Among 13 crystals that contain selenium, we search for one whose effective hole mass is 2.08 mₑ within 0.07 mₑ. The candidates are calculated one by one with PBEsol, using GPAW 26.7.0. The candidates and their minimum direct gap, as known from earlier calculations, are these:

```
candidate	structure	minimum direct gap (eV)
Sr2YInSe5	Cmc2_1	1.3
Mg4Pb4SeS7	Cm	1.6
Mg4Te2SeS	Cm	1.5
ZrZnCu2Se3S	P1	1.2
KNaSe	P4/nmm	2.2
Cs2Pt3Se2S2	Fmm2	1.5
MgZnTeSe	Pmm2	1.2
Cs2SiSe3	C2/m	2.2
AlGaSe3	Cm	1.0
NaLi3Se2	Cmme	1.6
MgSeO4	Cmcm	3.2
ZnPbSe2	P3m1	1.3
Cd4TeSeS2	Cm	0.4
```

In crystals that contain selenium, as earlier results show, the effective hole mass is mostly larger when the minimum direct gap is larger. This served as our guide in the search. First we calculate Cs2SiSe3 and obtain 1.44 mₑ. The last result falls short, so we go to MgSeO4, where the minimum direct gap is larger (3.2 eV). The calculation gives 2.03 mₑ. This is within the tolerance of the target value, so this crystal is the one we wanted and no further candidates need to be checked.